For Ta2O5 (C2/c), the band gap is to reach 3.011 eV, within 0.008 eV. The strain along [100] under uniaxial stress needed for this is found with WC calculations in SIESTA. The calculations cover only the settings 0, +0.75, +1.5 and +2.25 %.

Starting at 0 %, the value is 3.064 eV. Too high a result at the end of the range leaves only one direction open. The first run gave such a result. The next run therefore uses +1.5 %. It yields 2.959 eV. A linear estimate from the last two runs puts the target near +0.76 %. The closest available setting is +0.75 %, which gives 3.012 eV. This meets the target of 3.011 eV within the tolerance. The search is complete.